# Tuning the mean nearest-neighbour distance of TaP (WC type) by thickness of a film with (11-20) faces

Goal: find the thickness of a film with (11-20) faces that brings the mean nearest-neighbour distance of TaP (WC type) to 2.4979 Å within 0.0006 Å, using MACE-MPA-0 calculations in MACE 0.3.16. The settings open to me are 6.6, 9.9, 13.1 and 16.4 Å. Nothing in between can be run.

Starting point: 16.4 Å, with a result of 2.5093 Å. The first run was at the end of the setting range, and its value was too high. With only one direction left, I moved to 13.1 Å, which gave 2.5074 Å. Closer, but still short of the target. Going further, to 9.9 Å, gives 2.5059 Å. The direction was right, but the step was too short. The next run is at 6.6 Å, with 2.4977 Å. The result is within tolerance of the target, so no further runs are needed. Total: four runs.